We determine the strain along [001] under uniaxial stress at which MgGeN2 (Pna2_1) has a volume per atom of 11.81 Å³. The tolerance is 0.01 Å³. Calculations use PBEsol as implemented in VASP 6.6.1. Calculations are available only at -1.5, -0.75, 0, +0.75 and +1.5 %.

The initial setting is 0 %. It yields 11.77 Å³.

The result to date is too low. The next step follows from the fact that stretching a crystal usually gives it more volume. Setting +1.5 % gives 11.87 Å³.

Fitting a straight line to the last two points gives roughly +0.60 %. The nearest setting we can use is +0.75 %. It returns 11.82 Å³.

The target, 11.81 Å³, is thus met within the tolerance. In total the search took three runs.